The question is which of 12 crystals that contain cadmium has a formation energy of -1.6929 eV/atom, within 0.0400 eV/atom. The formation energy is calculated with LDA in CP2K, for one candidate at a time.

Below, the volume per atom of each candidate is given. All values stem from earlier calculations.

| candidate | structure | volume per atom (Å³) |
|---|---|---|
| Cd2HgTe2S | Imm2 | 30.4 |
| CdHgTeSe | P4/mmm | 24.5 |
| CdGeO3 | R-3 | 11.1 |
| CdSn5O6 | P4mm | 16.6 |
| CdGeI2O2 | Pmm2 | 21.2 |
| MgCdSe2 | P3m1 | 26.8 |
| MgZnCd2Te4 | Cm | 31.8 |
| Zn2CdHgTe4 | P3m1 | 30.4 |
| CdSnO2 | I4mm | 17.5 |
| Zn2CdBr4F2 | I4/mmm | 23.4 |
| ZnCdO2 | Pmmm | 11.8 |
| CdZnS2 | P3m1 | 21.4 |

Earlier work on crystals that contain cadmium gives a rule. A larger volume per atom mostly means a higher formation energy. The search follows this rule.

The first candidate is CdSnO2. Its formation energy comes out as -1.2822 eV/atom.

This is too high. So the next candidate should have a smaller volume per atom. It is ZnCdO2, with a volume per atom of 11.8 Å³. It gives -1.0487 eV/atom.

For ZnCdO2, the value moved away from the target, against the rule. The volume per atom alone does not decide the result. The search continues. Since the value exceeds the target, CdGeO3 comes next, with a smaller volume per atom of 11.1 Å³. It gives -1.6938 eV/atom.

This is the crystal that was looked for. The search ends here.